Let's search 15 crystals of space group R32 for one whose maximum zone-centre phonon frequency without LO shift comes to 206.2 cm⁻¹, within 20.0 cm⁻¹, calculating one candidate at a time with SevenNet-l3i5 in SevenNet 0.13.0.

Earlier calculations have the mean nearest-neighbour distance for all the candidates, listed below.

| candidate | mean nearest-neighbour distance (Å) |
|---|---|
| SrTi2SnO6 | 2.099 |
| LaLuAl2O6 | 1.991 |
| CaLaSn2O6 | 2.191 |
| RbMg2BO3F2 | 1.789 |
| BaLaSn2O6 | 2.231 |
| AlInSe3 | 2.620 |
| Hf3Mo3Sn2 | 2.737 |
| SrLaSn2O6 | 2.207 |
| Ta2VN3 | 2.190 |
| KLiNb2O6 | 2.105 |
| Al3S2 | 2.404 |
| BaZrAl2O6 | 2.015 |
| LaTi2BiO6 | 2.100 |
| LaYAl2S6 | 2.482 |
| CaSc2NbO6 | 2.014 |

Going by earlier results for crystals of space group R32, those whose mean nearest-neighbour distance is larger mostly have a maximum zone-centre phonon frequency without LO shift that is lower. That steers the next pick.

First up is Ta2VN3, at 472.1 cm⁻¹.

The value is too high. A crystal with a larger mean nearest-neighbour distance is taken next, Al3S2 (2.404 Å), and gives 341.6 cm⁻¹.

Taking a straight line through the last two results, the target lands at a mean nearest-neighbour distance near 2.626 Å, so we try AlInSe3, at 2.620 Å, and get 258.6 cm⁻¹.

The result exceeds the target, and the search turns to a larger mean nearest-neighbour distance. The choice is Hf3Mo3Sn2, at 2.737 Å, which yields 211.7 cm⁻¹.

So the search is over, since this crystal is the one being looked for.